Runs with PBEsol in VASP were used to locate the biaxial strain in the (0001) plane at which the density of Y3Sc3InN7 (R3m) equals 5.62 g/cm³ to within 0.01 g/cm³. Calculations can only be done at -1.5, -0.75, 0, +0.75 and +1.5 %.

Starting at 0 %, the result is 5.74 g/cm³. So far the value is too high. The next setting follows from the fact that stretching a crystal usually lowers its density, which points to +0.75 %. Its result is 5.68 g/cm³. A straight line through the last two runs reaches the target at about +1.50 %. The nearest available setting is +1.5 %, which gives 5.62 g/cm³. That result is within the tolerance of the target, which ends the search.